We looked for the biaxial strain in the (0001) plane that brings the mean nearest-neighbour distance of AlN (wurtzite) to 1.8791 Å, with a tolerance of 0.0020 Å, using LAK in VASP. Only the settings -2, -1, 0, +1 and +2 % were possible for the runs.

The first run, at +1 %, gives 1.9042 Å. Since stretching a crystal usually moves its atoms apart and our value was too high, it made sense to try 0 % next. That run gave 1.8918 Å. From a straight line through the last two runs we expect the target at about -1.0 %. The nearest setting is -1 %, giving 1.8796 Å. This is close enough to 1.8791 Å, and we are done after three runs.